We want to find the strain along [010] under uniaxial stress at which the minimum direct gap of Pb3TeSe2 (Immm) reaches 0.67 eV, within 0.01 eV. To answer this, we run calculations with HSE06@PBE in GPAW 26.7.0. The crystal structures come from an earlier relaxation with PBE. Our runs are limited to the settings -2.4, -1.6, -0.8 and 0 %.

At −2.4 %, our first run yields 0.61 eV.

I start at one end of the range, and the result falls short. This leaves settings on one side only. With −1.6 %, the value becomes 0.67 eV.

This lies within the tolerance of the target, so the search ends after two runs.